Goal: find the pressure at which the lattice parameter c of AlIn2Cu3O6 (C2/m) equals 9.513 Å to within 0.009 Å. Method: PBE calculations in VASP 6.6.1. Runs can be done at 0, 3, 6 and 12 GPa, and at no other setting.

Run 1 is at 6 GPa and gives 9.408 Å. The next run uses 3 GPa and gives 9.457 Å. This choice follows from two facts: the value so far is too low, and pressure usually shortens the lattice parameters.

The linear estimate from the last two runs is about -0.4 GPa. At 0 GPa, the nearest available setting, the result is 9.515 Å. This is within the tolerance, so the search ends.